The task is to find, among 10 crystals that contain oxygen, a crystal with a band gap of 2.1 eV, within 0.1 eV. The band gap is computed for one candidate after another, using PBEsol in GPAW 26.7.0. The table lists the formation energy of each candidate. These values come from earlier calculations.

```
candidate,structure,formation energy (eV/atom)
HfWO5,I4mm,-2.564
SrZrO3,cubic perovskite,-3.341
LaLuO3,P-3m1,-3.442
Cu2GeO4,I4_1/amd,-0.951
Hf2TiC2O,I4/mmm,-1.503
Tl3Cu5O4,C2,-0.400
SrZrO3,P4mm,-3.346
Ti2SnO,Cmmm,-1.275
Ca3Nb2SnO9,P-3m1,-2.592
HfNb3O8,C222,-2.754
```

Earlier results give us a guide for crystals that contain oxygen. In them, the formation energy and the band gap mostly move in opposite directions. So a higher formation energy points to a smaller band gap.

First we take Hf2TiC2O. Its band gap is 0.0 eV.

The last result lies below the target. We pick HfNb3O8, since its formation energy of -2.754 eV/atom is lower. Its result is 0.0 eV.

We are below the target. We therefore move to a lower formation energy. The candidate SrZrO3 (P4mm) has -3.346 eV/atom and gives 3.4 eV.

A linear estimate from the last two results suggests a formation energy of about -3.120 eV/atom. Among those left, SrZrO3 (cubic perovskite) is nearest, at -3.341 eV/atom. Its result is 3.3 eV.

Consider the range that the search rule and the earlier results allow. The wanted formation energy lies between -3.341 eV/atom and -2.754 eV/atom. We check the untried candidates against this range. None of them falls inside it. The best result remains 3.3 eV, obtained for SrZrO3 (cubic perovskite).